Among 11 crystals that contain copper, one was sought whose formation energy came to -0.67 eV/atom, to within 0.05 eV/atom. The candidates were calculated one by one with vdW-DF-cx, using SIESTA.

The table below lists the mean nearest-neighbour distance of the candidates, taken from earlier calculations.

```
candidate,mean nearest-neighbour distance (Å)
NbCuSe2O7 (Cmcm),1.8571
MgCuSeS (P3m1),2.3546
ZrCuPb2 (P4/nmm),2.8856
CuSn3O4 (P4mm),2.1511
Cu2Ag (P-3m1),2.5625
ZrZnCu2Se4 (I-42m),2.4575
CuSe (P4/nmm),2.4643
LiLuCu2 (Heusler),2.7615
AlGaCu2O4 (P-3m1),1.8887
CuAgPdSn (Pm),2.7432
Ni3Cu3Sn2 (Amm2),2.5436
```

The selection was guided by earlier results for crystals that contain copper, in which the formation energy was mostly higher where the mean nearest-neighbour distance was larger.

The search began with NbCuSe2O7, which gave -1.21 eV/atom. Since the result was too low, the search moved to CuSn3O4, a crystal with a larger mean nearest-neighbour distance of 2.1511 Å. Its value was -1.22 eV/atom. Contrary to the rule of thumb, CuSn3O4 gave a value further from the target. The mean nearest-neighbour distance was thus not the only factor, and the search continued. Since the result was too low, the search moved to ZrZnCu2Se4, a crystal with a larger mean nearest-neighbour distance of 2.4575 Å. Its value was -0.54 eV/atom. A linear estimate from the last two results placed the target near a mean nearest-neighbour distance of 2.3989 Å. The closest remaining candidate was MgCuSeS, with 2.3546 Å, which gave -0.69 eV/atom. This crystal matched the target, and the search was complete after four runs.